Using ABINIT with PBE, we search for the biaxial strain in the (100) plane that brings the density of states near the Fermi level of TaW (Cmmm) to 0.671 states/eV per atom within 0.004 states/eV per atom. Calculations are available only at -3.6, -2.4, -1.2 and 0 %.

At 0 %, the initial calculation yields 0.758 states/eV per atom. The first run used a setting at one end of the available range and gave a value above the target, so only settings on one side remain. The next run, at −2.4 %, gives 0.686 states/eV per atom. The result moved toward the target without reaching it. A run further on, at −3.6 %, returns 0.669 states/eV per atom. This lies within the tolerance, and the search ends after three runs.